Using LDA in VASP, I vary the pressure until the lattice parameter a of Si5Ge2Pb5 (P3m1) is 3.72 Å to within 0.01 Å. I can only run the calculations at 0, 2, 4, 6 and 8 GPa.

I started at 0 GPa and got 3.82 Å. The current value is too high, and pressure usually shortens the lattice parameters. That points me to 2 GPa, which came out at 3.77 Å. The linear estimate from the last two runs is about 4.0 GPa. I used 4 GPa, the closest setting, and got 3.72 Å. Close enough to 3.72 Å. Search done.